Setting the volume per atom of HfSi2SnO8 (I-4m2) through the biaxial strain in the (001) plane

Here is the question. At which biaxial strain in the (001) plane does the volume per atom of HfSi2SnO8 (I-4m2) reach 10.684 Å³, within 0.030 Å³? We answer it with PBE calculations in VASP 6.6.1. The catch is that runs exist for -3.6, -2.4, -1.2 and 0 % and for nothing in between.

The search begins at 0 %, which gives 11.017 Å³. Right now we are too high. From physics, stretching a crystal usually gives it more volume. So the next run should use -2.4 %. That run gives 10.671 Å³. This is close enough to 10.684 Å³. We are done, after two runs.